Screening crystals that contain gallium for a target formation energy

We are given 12 crystals that contain gallium and wish to find one whose formation energy lies within 0.030 eV/atom of -0.272 eV/atom. The formation energy is computed for a single candidate at a time, with PET-OMat-S in UPET.

The following table lists the mean nearest-neighbour distance of the candidates, as found in earlier calculations.

```
candidate          structure  mean nearest-neighbour distance (Å)
Al2GaB2N5                R3m                                1.706
AlGa2InS6                 R3                                2.424
Li2Ga                  P-62m                                2.667
MnAlGa2              Heusler                                2.783
AlGa2InSb4                Cm                                2.710
Al2Ga6In4Sb9As3           Cm                                2.643
Sc3Ga2N5                Immm                                2.174
Ga2InSb2P              I-4m2                                2.609
AlGaAsN                 Pmm2                                2.118
GaSe             zinc blende                                2.679
MnGa2Se4               I-42m                                2.474
Y2AlGaCo8               Cmmm                                2.488
```

Earlier results for crystals that contain gallium show that those with a larger mean nearest-neighbour distance mostly have a higher formation energy. We use this to guide the choice.

The first candidate is GaSe, whose formation energy comes out at -0.225 eV/atom. Since the value is too high, we choose Al2Ga6In4Sb9As3, with a smaller mean nearest-neighbour distance of 2.643 Å, and obtain -0.164 eV/atom. With Al2Ga6In4Sb9As3 the value has moved the wrong way, which shows that the mean nearest-neighbour distance is not the only factor. We carry on with the search. To bring the value down, we move to Ga2InSb2P, whose mean nearest-neighbour distance of 2.609 Å is smaller. Its result is -0.132 eV/atom. This result for Ga2InSb2P runs against the rule of thumb, showing that other things besides the mean nearest-neighbour distance matter. The search continues. Since the value is too high, we choose Y2AlGaCo8, with a smaller mean nearest-neighbour distance of 2.488 Å, and obtain -0.251 eV/atom. So this is the crystal we were seeking, and no further candidates need be examined.